Candidates: 15 crystals that contain lithium. Target density: 3.76 g/cm³, within 0.20 g/cm³. Method: PET-OMat-S in UPET 0.3.1, one candidate at a time. Each candidate's mean atomic mass is listed below. No calculation is needed for it.

```
candidate   structure  mean atomic mass (u)
LiI         rock salt                 66.92
Li5AlAgSn         R3m                 36.03
LiNiPO4          Pnma                 22.94
Li2GaSb       Heusler                 51.34
LiTaNCl         P-6m2                 59.34
Li6CS           P-6m2                 10.71
LiMgAs         P4/nmm                 35.39
LiTa2AgTe6       C2/m                124.23
Ba2NaLiBi2      P-62m                120.42
BaSrLi2H6      P4/mmm                 24.49
LiCdBi         P4/nmm                109.44
Li6I3N           I4/m                 43.63
LiAl2Pd       Heusler                 41.83
Li2CeAs2        P-3m1                 60.77
LiAg2PS4        I-42m                 47.74
```

For crystals that contain lithium, mean atomic mass and density tend to rise together. Earlier results show a higher mean atomic mass mostly paired with a higher density. This steers the choice.

LiCdBi is calculated first. It gives 7.53 g/cm³. Too high. LiMgAs, with a lower mean atomic mass of 35.39 u, comes next. It yields 3.34 g/cm³. A straight line through the last two results points to a mean atomic mass of roughly 42.81 u. Among those left, Li6I3N is nearest with 43.63 u. Its result is 3.34 g/cm³. That is too low. The next candidate has a higher mean atomic mass: Li2GaSb, at 51.34 u. It gives 4.42 g/cm³. A straight line through the last two results puts the target at a mean atomic mass of about 46.63 u. Of the remaining candidates, LiAg2PS4 comes nearest, at 47.74 u. It gives 3.66 g/cm³. This crystal fits the requirement. No further candidates are needed.